### Which pressure gives Co (hcp) the mean nearest-neighbour distance we want?

Using PBEsol in the unnamed code, we search for the pressure at which the mean nearest-neighbour distance of Co (hcp) equals 2.424 Å within 0.003 Å. You can only run the calculation at the following settings: 0, 5, 10, 15 and 20 GPa.

The calculation at 0 GPa comes out at 2.438 Å. At this point the result is too high, and pressure usually brings the atoms closer together. The search therefore continues with 10 GPa, which yields 2.409 Å. Fitting a straight line through the last two runs gives about 4.8 GPa for the target. The next run is therefore at 5 GPa, the nearest available setting, and gives 2.423 Å. We are within the tolerance now, so the search stops here after three runs.